At which pressure does the lattice parameter a of Ag (bcc) reach 3.29 Å, within 0.01 Å? We answer this with r2SCAN-L calculations in VASP. Runs can be performed at 0, 2.5, 5, 7.5 and 10 GPa, but not at any intermediate setting.

Our first run is at 7.5 GPa and gives 3.22 Å. Given that pressure usually shortens the lattice parameters, we step from a result that is too low to 2.5 GPa. There we find 3.26 Å. The last two runs suggest, on a straight line, a setting of about −1.3 GPa. We use 0 GPa and get 3.29 Å. That result meets the target of 3.29 Å within the tolerance, and we stop after three runs.